At which biaxial strain in the (0001) plane does the minimum direct gap of ScGaCu2O4 (P312) reach 1.64 eV, within 0.01 eV? This is answered with PBEsol calculations in VASP. The available settings are limited to -1.5, 0, +1.5 and +3 %.

Run 1 at −1.5 % yields 1.66 eV.

Run one sat at the edge of the available settings and came out too high. With one side left to search, +1.5 % is next. Result: 1.60 eV.

A straight line through the last two runs reaches the target at about −0.5 %. The nearest available setting, 0 %, gives 1.64 eV.

The target was 1.64 eV. This result is within tolerance, and the search stops here.